## NaAg3I4 (P-43m): finding the right biaxial strain in the (001) plane for a target strain normal to the plane

Take NaAg3I4 (P-43m). Which biaxial strain in the (001) plane gives it a strain normal to the plane of -1.402 %, to within 0.300 %? We'll find out by running PET-MAD-S 1.6 in UPET 0.3.1. The choices are -1.5, -0.75, +0.75 and +1.5 %. Those are the only settings we can run.

Let's begin at +1.5 %. We get -2.739 %. The last value was too low. We know a crystal that is stretched in a plane usually gets thinner across it. That tells us the side to search. -0.75 % is next, and it gives 1.333 %. Put a straight line through those two points. The target sits at roughly +0.76 %. We run +0.75 %, the nearest setting, and get -1.307 %. That is inside the tolerance. We end the search after three runs.